# Finding the pressure that gives Mg2Cd2TeS3 (Pmmm) a wanted lattice parameter c

For Mg2Cd2TeS3 (Pmmm), we look for the pressure that brings the lattice parameter c to 7.7660 Å, within 0.0100 Å. Each setting is calculated with r2SCAN, using GPAW. The available settings are 0, 2, 4 and 8 GPa. Runs at other values are not possible.

A first calculation at 0 GPa gives 7.8302 Å. Current value: too high. Because pressure usually shortens the lattice parameters, the search moves toward 2 GPa. Result: 7.7639 Å.

This meets the target: at 2 GPa the value is 7.7639 Å. The search took two runs. An interpolation of the runs gives about 1.94 GPa for exactly 7.7660 Å.